### A search among crystals that contain aluminium for a given electronic permittivity

This search goes through 14 crystals that contain aluminium to find one with an electronic permittivity of 9.32 within 0.20. The calculations use PBE in VASP, one crystal at a time. Before these calculations, all structures were relaxed with PBEsol.

Earlier calculations provide the band gap for every candidate, as summarised below.

```
candidate	structure	band gap (eV)
GaAlN2	P4/mmm	1.13
AlN	wurtzite	4.19
Al2CS	P3m1	1.64
Sc2AlN3	P-3m1	0.36
ScAl2InN4	P3m1	1.60
AlBN2	P3m1	4.18
Al3InN4	P3m1	1.42
AlBN2	C2	2.65
AlBN2	P-4m2	3.06
AlN	rock salt	4.57
AlSb	zinc blende	1.21
AlGa2InO6	R3	2.73
ScAlInN3	P3m1	1.71
Al2InAsP2	P3m1	1.41
```

In earlier results for crystals that contain aluminium, crystals with a larger band gap were mostly found to have a lower electronic permittivity. This is taken into account when selecting the next candidate. The first candidate is AlGa2InO6, and its electronic permittivity comes out as 4.17. To bring the value up, we go to a smaller band gap. The candidate GaAlN2, at 1.13 eV, gives 6.44. Since the value is too low, the next candidate is Sc2AlN3, with a smaller band gap of 0.36 eV. Its result is 9.28. The search is complete after three runs, with this crystal as the result.